Selecting crystals of space group P4/mmm that contain tin by their elastic constant C33: a worked example

This search goes through 12 crystals of space group P4/mmm that contain tin to find one with an elastic constant C33 of 56.58 GPa, within 9.00 GPa. Candidates are calculated one by one with SevenNet-0, using SevenNet 0.13.0.

From earlier calculations, the formation energy of every candidate is already known:

| candidate | formation energy (eV/atom) |
|---|---|
| CaSn2PbO6 | -1.7574 |
| BaSn2PbO6 | -1.8102 |
| Sr2RuSnO6 | -1.9810 |
| Ca6GeSnO2 | -1.6324 |
| Zr2SnPbO6 | -2.3549 |
| HfSnSO2 | -1.9452 |
| SrHf2SnO6 | -2.9337 |
| Mn6GeSnC2 | -0.1210 |
| Mg6GaSn | -0.0988 |
| Rb2Sn2O5 | -1.4964 |
| SrSn2PbO6 | -1.8080 |
| GaFe6Sn | -0.1017 |

Earlier results for crystals of space group P4/mmm that contain tin show that those with a higher formation energy mostly have a lower elastic constant C33. This rule guides the choice of the next candidate.

Candidate 1 is Rb2Sn2O5, with a calculated elastic constant C33 of 95.36 GPa. The result is above the target. The next choice is a crystal with a higher formation energy: Mn6GeSnC2, at -0.1210 eV/atom. It gives 310.65 GPa. Here the rule of thumb fails. The result for Mn6GeSnC2 moved away from the target, so the formation energy is not the whole story. We keep searching. To lower the result, we choose a higher formation energy. The candidate Mg6GaSn (-0.0988 eV/atom) gives 53.21 GPa. The value is within the tolerance. This crystal is therefore the one sought, and the search ends after three runs.